At what strain along [100] under uniaxial stress does the density of Ta4Nb4As3P5 (Pm) reach 9.21 g/cm³, within 0.01 g/cm³? We answer this with PBE calculations in VASP. The calculations can be done at -0.8, 0, +0.8 and +1.6 %. No other settings are available.

The first run, at 0 %, gives 9.24 g/cm³. With the value too high, we look to what we know: stretching a crystal usually lowers its density. This points to +1.6 %, which gives 9.18 g/cm³. The linear estimate from the last two runs is about +0.80 %. The nearest setting is +0.8 %. There we get 9.21 g/cm³. This is close enough to the target of 9.21 g/cm³, and we stop after three runs.